This search concerns SnO2 (rutile): which thickness of a film with (100) faces brings its electron affinity to 6.817 eV, within 0.020 eV? Each run is a calculation with LDA in SIESTA 5.4.2. The runs are restricted to the settings 4.8, 7.1, 9.5 and 11.9 Å. Intermediate values cannot be computed.

A first run is made at 7.1 Å. It gives 6.696 eV.
The value is too low, but a single run does not indicate the direction. A second run at 4.8 Å gives 6.555 eV.
The last step led away from the target. Turning to the other side, the run at 9.5 Å gives 6.822 eV.
The result lies within the tolerance of the target value, so the search is complete after three runs.